Among 9 crystals that contain arsenic, we are looking for one whose volume per atom is 22.5 Å³, to within 0.1 Å³. Each candidate is calculated in turn with PET-OMat-S+D3(BJ) in UPET 0.3.1. The table below lists the mean atomic mass of each candidate, which is already known.

| candidate | mean atomic mass (u) |
|---|---|
| AlGa2SbAs2 (I-4m2) | 73.0 |
| In7Sb3As4 (R3m) | 104.9 |
| As2Te2Se (R-3m) | 96.8 |
| Al7Sb3As3P (P1) | 57.8 |
| GaInAs2 (R3m) | 83.6 |
| AlGaIn2AsP3 (Cm) | 61.8 |
| AlInAsP (Pmm2) | 61.9 |
| As2Se3S11 (P-1) | 46.2 |
| AlAs (zinc blende) | 51.0 |

For crystals that contain arsenic, earlier results point to a simple trend: the mean atomic mass and the volume per atom tend to rise together, so a higher mean atomic mass mostly means a larger volume per atom. That trend guides our choice.

1. First up is AlAs. Its volume per atom is 22.8 Å³.
2. That is too high, so next we take a crystal with a lower mean atomic mass: As2Se3S11, whose mean atomic mass is 46.2 u. It gives 22.4 Å³.

That makes this crystal the one we wanted, and the search is done.